## Choice of the pressure for a prescribed minimum direct gap of YAlO3 (P3m1)

At which pressure does YAlO3 (P3m1) attain a minimum direct gap of 3.330 eV (tolerance 0.020 eV)? This is addressed with PBE calculations performed in FLEUR. Geometries were taken from a preceding PBEsol relaxation. Calculations are available only at the following settings: 0, 2, 4 and 6 GPa.

An initial run at 0 GPa gives 3.148 eV. An extreme setting was tried first. Its result was too low, which leaves only the settings on one side of it. Of these, 2 GPa is run next and gives 3.269 eV.

The last step moved toward the target but not far enough. The next run, at 4 GPa, gives 3.382 eV. The search terminates with no qualifying setting. Between the neighbouring settings 2 GPa and 4 GPa the result crosses the target of 3.330 eV, but both values miss it by more than the tolerance. 4 GPa comes closest with 3.382 eV, and linear interpolation locates the target at roughly 3.1 GPa.